AlInAsP (R3m): locating a target minimum direct gap as a function of biaxial strain in the (0001) plane

The biaxial strain in the (0001) plane required for the minimum direct gap of AlInAsP (R3m) to reach 0.957 eV, within a tolerance of 0.020 eV, is located by a series of PBEsol+D3(BJ) runs in GPAW 26.7.0. Only the settings 0, +1, +2 and +3 % were accessible to the calculations.

The first run, at 0 %, gives 1.337 eV. The value from the first run at an extreme setting was found to be too high, which left settings on one side only. +1 % was taken next and gave 1.278 eV. The direction is confirmed but the distance is too short, so the next run is placed at +3 %. It results in 0.948 eV. This result is within the tolerance, so the search was concluded.

All runs described above are listed in the table below in the order in which they were performed.

| strain (%) | minimum direct gap (eV) |
|---|---|
| 0 | 1.337 |
| 1 | 1.278 |
| 3 | 0.948 |